The question for Si5GeSnC5 (P3m1) is at which biaxial strain in the (0001) plane its in-plane stress reaches -2.60 GPa, within 0.30 GPa. We answer it with PET-OMat-S calculations in UPET 0.3.1. We can run the calculations at -1, -0.5, +0.5 and +1 % and at no other settings.

At +1 %, the first result is 2.74 GPa.
So far the result is too high. We know that more stretching needs more tensile stress, so that points to -0.5 % as the next setting. It gives -1.42 GPa.
A straight line through the last two runs reaches the target at about -0.93 %. The nearest available setting is -1 %, which gives -2.75 GPa.
The search ends here after three runs: -1 % gives -2.75 GPa, within tolerance of the target of -2.60 GPa.